Which of the crystals that contain yttrium has the wanted formation energy

We look for a formation energy of 0.476 eV/atom, within 0.060 eV/atom, among 11 crystals that contain yttrium. Each candidate gets its own PET-OMat-S calculation in UPET.

The table lists the mean nearest-neighbour distance of each candidate from earlier calculations.

\begin{tabular}{lr}
\hline
candidate & mean nearest-neighbour distance (Å) \\
\hline
Y6ScGaN8 (C2/m) & 2.359 \\
Y4InN5 (Immm) & 2.420 \\
Y6AlGaC2 (P4/mmm) & 2.635 \\
LiYTa (P6\_3/mmc) & 2.818 \\
Y2NiSnS6 (P-6m2) & 2.465 \\
Y5Ru2 (C2/c) & 2.792 \\
Y2Mn2N3Cl3 (P-6m2) & 2.264 \\
Y2ScAl2InN6 (C2/m) & 2.179 \\
Y3ZnTlAsP3 (R3m) & 2.652 \\
Y2MgC2 (P-6m2) & 2.334 \\
YSc3In2N6 (Pmm2) & 2.282 \\
\hline
\end{tabular}

Among crystals that contain yttrium, those with a larger mean nearest-neighbour distance mostly have a higher formation energy. We use this trend to choose the next candidate. First comes YSc3In2N6. The calculated formation energy is -1.151 eV/atom. This is too low. The next candidate should have a larger mean nearest-neighbour distance. LiYTa, at 2.818 Å, gives 0.453 eV/atom. The result matches the target within the tolerance. The search ends with this crystal after two runs.